## Finding the strain along [1-100] under uniaxial stress that sets the mean nearest-neighbour distance of CoCu5Ag2 (P3m1)

This search looks for the strain along [1-100] under uniaxial stress at which CoCu5Ag2 (P3m1) has a mean nearest-neighbour distance of 2.5661 Å, within 0.0008 Å. Each run uses EAM in LAMMPS. Runs are available only at -2.25, -1.5, -0.75 and 0 %.

The search starts at 0 %. The result is 2.5806 Å.

So far the result is too high. Because stretching a crystal usually moves its atoms apart, the search moved to -0.75 %. That run gave 2.5762 Å.

A linear estimate from the last two runs puts the target near -2.47 %. The closest setting is -2.25 %, which gives 2.5656 Å.

No further runs are needed. The tolerance is met.